## The effective electron mass of ScIn3O6 (R3) as a function of the share of In replaced by Al

Our aim is an effective electron mass of 0.404 mₑ for ScIn3O6 (R3), within 0.040 mₑ, by choosing the share of In replaced by Al. We find the right setting through PBEsol calculations done with the unnamed plane-wave code. Keep in mind that runs are possible at 0, 33.3, 66.7 and 100 % and at no other settings.

At 0 %, the first calculation yields 0.267 mₑ. Since the first run sat at an extreme setting and gave too low a value, only one direction is left to search. The next run used 33.3 %. It gave 0.303 mₑ. We moved in the right direction but did not go far enough. The next run is at 100 %, further on, and gives 2.437 mₑ.

The results at 33.3 % and 100 % bracket the target. A run at 66.7 %, in between, gives 0.411 mₑ. This is within the tolerance, so the search ends here. By interpolation between the runs, the exact value 0.404 mₑ corresponds to about 64.5 %.